### Finding the thickness of a film with (110) faces at which InP (zinc blende) reaches a target electron affinity

At what thickness of a film with (110) faces does InP (zinc blende) reach an electron affinity of 3.525 eV, within 0.030 eV? Calculations with r2SCAN in the unnamed plane-wave code can answer that, as follows. Of all the settings one might want, only 4.2, 10.4, 16.6 and 22.8 Å can actually be computed.

The first run, at 22.8 Å, gives 4.134 eV. At an end of the range, the first value was too high. There is nothing further out to try, so the search steps inward to 10.4 Å, where the value is 4.013 eV.

Still short of the target, though moving the right way, so I continued to 4.2 Å, which gives 3.520 eV. This result is close enough to 3.525 eV, and the search ends after three runs.